## Finding the biaxial strain in the (10-10) plane that sets the density of Y6ScInN8 (R-3m)

We look for the biaxial strain in the (10-10) plane at which Y6ScInN8 (R-3m) has a density of 6.197 g/cm³, within 0.010 g/cm³. The runs use PBEsol in Quantum ESPRESSO. Calculations exist for -3, -2, -1 and 0 % and for no other settings.

We start at 0 %. The result is 6.113 g/cm³. Because stretching a crystal usually lowers its density, a result that is too low calls for a move toward -1 %. That run gives 6.202 g/cm³. That is close enough to 6.197 g/cm³. The search stops after two runs. For exactly 6.197 g/cm³, interpolation gives about -0.94 %.